## Worked exercise: setting the density of TaNb3VN5 (R3m) through the pressure

For TaNb3VN5 (R3m), the question was which pressure would bring the density to 9.29 g/cm³, within 0.01 g/cm³. Runs with PET-MAD-S 1.6 in UPET 0.3.1 were made to settle it. Runs could be carried out only at 0, 2, 4, 6 and 8 GPa, so the search was restricted to these settings.

A first run was made at 4 GPa. It gave 9.43 g/cm³.

The result so far was too high. Since pressure raises the density, the next run used 0 GPa, which gave 9.29 g/cm³. This was within the tolerance of the target, and the search ended after two runs.